A crystal with an electron affinity of 3.537 eV, within 0.040 eV, was searched for among 11 films that contain indium. To this end, the electron affinity was computed with VASP, using HSE06, for one candidate at a time. The structures used here were obtained from a preceding relaxation with PBEsol. The following table lists the candidates together with their band gap, taken from earlier calculations.

| candidate | crystal structure | film | band gap (eV) |
|---|---|---|---|
| AlGaInP3(11-20) | P3m1 | 9.9 Å | 1.69 |
| AlInP2(11-20) | P3m1 | 8.0 Å | 2.46 |
| GaInO3(100) | C2/m | 12.7 Å | 3.47 |
| GaInSb2(11-20) | P3m1 | 11.1 Å | 1.33 |
| Sc2GaInO6(10-10) | P-3m1 | 8.7 Å | 3.45 |
| AlIn2SbAs2(010) | Imm2 | 6.5 Å | 0.46 |
| Al3In2P5(11-20) | R3m | 4.0 Å | 2.76 |
| In2AsP(11-20) | R3m | 6.3 Å | 1.04 |
| Ga2InSb2P(100) | I-4m2 | 4.3 Å | 1.06 |
| In2SbAs(11-20) | R3m | 4.4 Å | 1.94 |
| Al2Ga2InP5(100) | I-4m2 | 3.9 Å | 2.45 |

Among films that contain indium, a larger band gap has been found in earlier results to go mostly with a smaller electron affinity, and the selection was guided accordingly.

The search was started with Ga2InSb2P(100), giving 3.853 eV.

The value being above the target, the next candidate was AlGaInP3(11-20), which has a larger band gap (1.69 eV). It gave 4.161 eV.

With AlGaInP3(11-20), the result departed from the target despite the rule of thumb, so the band gap is evidently not decisive on its own. The search was then continued. Since the value exceeded the target, Al3In2P5(11-20), with a larger band gap of 2.76 eV, was calculated next, yielding 3.461 eV.

According to a linear estimate, the target corresponded to a band gap of about 2.64 eV. The next candidate was AlInP2(11-20) (2.46 eV), which gave 3.559 eV.

Since this result lies within the tolerance, the search was concluded with this crystal.